The task is to find, among 11 films that contain titanium, a crystal whose work function is 3.6 eV, within 0.1 eV. Each candidate is calculated in turn with LDA as implemented in CP2K 2026.2.

For each candidate, the mean nearest-neighbour distance from earlier calculations is given in the table below.

```
candidate	crystal structure	film	mean nearest-neighbour distance (Å)
Ti5Al2Si3(010)	–	9 Å, Al at the surface	2.464
TiNiSi2(100)	Pmmn	7.7 Å	2.303
TiSiGe(001)	C2/c	4.4 Å	2.486
TiN(001)	rock salt	10.5 Å	2.043
TiAl4(110)	C2/m	9.0 Å	2.639
TiAl2(001)	I4_1/amd	6.0 Å	2.685
Ti4CN(100)	I-4m2	8.3 Å	2.018
ZrTiSi2(100)	Pmn2_1	7.4 Å	2.470
ZrTiN(100)	Pmn2_1	7.9 Å	2.035
Ti5Cu2Si3(010)	–	9 Å, Cu at the surface	2.428
Ti2CO(11-20)	R-3m	4.5 Å	2.050
```

Among films that contain titanium, a larger mean nearest-neighbour distance has mostly gone together with a larger work function in earlier results, and the choice of candidates is guided by this. A first calculation for TiNiSi2(100) yields 4.8 eV. This is too high, so a crystal with a smaller mean nearest-neighbour distance comes next: Ti4CN(100), whose mean nearest-neighbour distance is 2.018 Å. It gives 3.6 eV. This value agrees with the target of 3.6 eV within the tolerance, so this crystal is the one looked for.